The target is a gap between filled and empty levels of 1.077 eV for SiO2 (C2/c), to within 0.040 eV. Runs with PBEsol in GPAW 26.7.0 at different values of the share of O replaced by Br are used to locate it. The geometries were taken from an earlier relaxation with HSE06. We were able to run the calculations at 0, 2.78, 4.17 and 8.33 %, and at no other settings.

The initial setting is 4.17 %, and it gives 1.199 eV. Because the value lies above the target and the direction is not yet known, we add a run at 0 %. It yields 5.898 eV. The direction was wrong. Turning to the other side, a run at 8.33 % gives 1.009 eV. No available setting meets the tolerance. The neighbouring settings 4.17 % and 8.33 % give results on either side of the target of 1.077 eV, but neither is close enough. The closer of the two is 8.33 %, at 1.009 eV. A straight line between the two results reaches the target at about 6.8 %.